## GaN (zinc blende): setting the maximum zone-centre phonon frequency without LO shift by pressure

We want to know at what pressure the maximum zone-centre phonon frequency without LO shift of GaN (zinc blende) comes to 524.8 cm⁻¹, give or take 1.0 cm⁻¹. To find out, we run PBE in SIESTA 5.4.2. Runs can only be done at the following settings: 0, 1.5, 3 and 4.5 GPa.

At 0 GPa, our first calculation gives 518.3 cm⁻¹.

The first run used the setting at one end of the range, and its result was too low. That leaves only the settings on one side, so the next run uses 3 GPa, which gives 532.1 cm⁻¹.

Drawing a straight line through the last two results, the target lies near 1.4 GPa. The nearest available setting, 1.5 GPa, gives 524.8 cm⁻¹.

That falls within the tolerance, so the search is finished.